# Tuning the volume per atom of Ti2VSi3 (Amm2) by biaxial strain in the (010) plane

Using AM05 in VASP, we looked for the biaxial strain in the (010) plane at which the volume per atom of Ti2VSi3 (Amm2) comes to 13.72 Å³, allowing a deviation of 0.01 Å³. The available runs are restricted to -1, -0.5, 0, +0.5 and +1 %, and intermediate settings were not computed.

We started at 0 %, which gives 13.58 Å³. Given that stretching a crystal usually gives it more volume, a value that is too low points toward +0.5 %, and the run there gave 13.65 Å³. The last two runs, joined by a straight line, suggest roughly +1.00 %, and the nearest setting we could use, +1 %, yields 13.72 Å³. With this the target of 13.72 Å³ is met within the tolerance, and the search is complete.